Calculations with PET-OMat-S in UPET serve to find the strain along [010] under uniaxial stress that brings the density of Ti2W5 (C2/m) to 14.93 g/cm³, to within 0.01 g/cm³. Calculations are available only at -1.6, -0.8, 0, +0.8 and +1.6 %, so the answer must be chosen from these settings.

In the first run, at +1.6 %, the value obtained is 14.81 g/cm³. It is known that stretching a crystal usually lowers its density. The present value is too low, so the search moves to 0 % and obtains 14.89 g/cm³.

A straight line through the two latest results gives about -0.80 % for the target. The nearest available setting, -0.8 %, yields 14.93 g/cm³. The target of 14.93 g/cm³ is thereby reached within the tolerance, after three runs in total.